The aim is to find the biaxial strain in the (001) plane at which the density of Ta5NbSb2 (P-4m2) reaches 13.61 g/cm³, within 0.04 g/cm³. This is determined by calculations with r2SCAN in VASP 6.6.1. The set of admissible settings is restricted to -2, -1, 0, +1 and +2 %.

The first run, at 0 %, gives 14.04 g/cm³.

The present value is too high. As stretching a crystal usually lowers its density, the appropriate next setting is +2 %. The calculation at this setting gives 13.63 g/cm³. This result is within the tolerance, and the search ends after two runs.